A target work function among films that contain tin

Among 15 films that contain tin, the aim is to find one whose work function equals 4.114 eV to within 0.030 eV. Candidates are calculated one after another with r2SCAN in the unnamed code. The mean nearest-neighbour distance of the candidates, as obtained in earlier calculations, is summarised in the following table.

| candidate | crystal structure | film | mean nearest-neighbour distance (Å) |
|---|---|---|---|
| AgSnBi(10-11) | R-3m | 11.5 Å | 2.8749 |
| InSn(010) | Cmme | 9.3 Å | 3.1909 |
| SnGeSiC(11-20) | R3m | 9.4 Å | 2.0527 |
| Ni3Sn2(001) | Pnma | 12.3 Å | 2.5094 |
| Ni3Ag2Sn2(010) | Cm | 8.0 Å | 2.5003 |
| Mg2PtSn(0001) | P6_3/mmc | 8.4 Å | 2.7172 |
| ZrHfSn(10-10) | P-62m | 6.7 Å | 2.9268 |
| CuAuSn2(11-20) | P312 | 3.7 Å | 2.6354 |
| Pd3Sn(311) | Cu3Au type | 6.0 Å | 2.6977 |
| In3Sn(111) | – | 9 Å, Sn at the surface | 3.0541 |
| Al2Cu3Sn10(110) | – | 8 Å, Al at the surface | 2.6194 |
| Ni3Sn(100) | Pmmn | 6.3 Å | 2.5347 |
| Nb2VSn(010) | Ama2 | 3.7 Å | 2.5462 |
| CoCuSn2(10-10) | P-3m1 | 3.4 Å | 2.5120 |
| LiNi2Sn(110) | Heusler | 8.5 Å | 2.4986 |

For films that contain tin, earlier results indicate that the mean nearest-neighbour distance and the work function mostly move in opposite directions: a larger mean nearest-neighbour distance tends to accompany a smaller value of work function. The choice of candidates follows this.

For Nb2VSn(010), the first candidate, the calculation gives 4.728 eV. This result is too high, so the next candidate has a larger mean nearest-neighbour distance: AgSnBi(10-11), with 2.8749 Å. It gives 4.438 eV. Because the result is too high, In3Sn(111) is calculated next. Its mean nearest-neighbour distance of 3.0541 Å is larger, and it yields 4.314 eV. The result lies above the target. The search therefore moves to InSn(010), whose mean nearest-neighbour distance is larger at 3.1909 Å, and obtains 4.100 eV. The result for InSn(010), 4.100 eV, lies within the tolerance, which ends the search after four runs.